How the thickness of a film with (10-10) faces sets the density of states near the Fermi level of CuSn (NiAs type)

Suppose we need the density of states near the Fermi level of CuSn (NiAs type) to be 0.457 states/eV per atom, to within 0.004 states/eV per atom. At which thickness of a film with (10-10) faces does that happen? Calculations with PBE+D3(BJ) in VASP can tell us. These calculations start from structures that had already been relaxed with LDA. Keep in mind that runs can only be done at the following settings: 3.5, 7.1, 10.6 and 14.1 Å.

Our first try is at 7.1 Å, and it gives 0.498 states/eV per atom.

Since the result is too high and a single run cannot show the direction, we try 14.1 Å next, which gives 0.415 states/eV per atom.

Since the results at 7.1 Å and 14.1 Å fall on either side of the target, 10.6 Å is a sensible next step. It gives 0.459 states/eV per atom.

Since this lies within the tolerance, no further runs are needed.